## Matching a set effective electron mass among crystals of space group Pc

The question is which of 14 crystals of space group Pc reaches an effective electron mass of 0.242 mₑ, within 0.020 mₑ. Candidates are calculated one after another using PBE in VASP. Band gap of each candidate, from earlier calculations:

| candidate | band gap (eV) |
|---|---|
| YGa3N4 | 1.720 |
| Sc3InO6 | 3.609 |
| Cd2SiSnN4 | 0.611 |
| Na2ZnSiO4 | 3.172 |
| WSnO5 | 0.770 |
| MgZnCd2Se4 | 1.035 |
| Zn3Cd3Te2Se2S2 | 0.642 |
| HfZn2SnN4 | 1.204 |
| ScAlGa2As4 | 0.689 |
| MgZnSi2N4 | 3.366 |
| Al2CuAgSe4 | 0.835 |
| Cd2SiGeN4 | 1.196 |
| Ga3InN4 | 0.948 |
| NaLiAl2O4 | 4.067 |

For crystals of space group Pc, earlier calculations found a larger effective electron mass mostly where the band gap is larger. The next candidate is picked on that basis. First candidate: Al2CuAgSe4, with an effective electron mass of 0.115 mₑ. To raise the result, the next crystal has a larger band gap: YGa3N4, at 1.720 eV. Its calculation gives 0.211 mₑ. That is below the target, so the next candidate should have a larger band gap: Na2ZnSiO4, whose band gap is 3.172 eV. It gives 0.421 mₑ. YGa3N4 gave the closest result, 0.211 mₑ. By the rule guiding the search and the results so far, the wanted crystal needs its band gap between 1.720 eV and 3.172 eV. No untried candidate is in that window, so the search stops after three runs.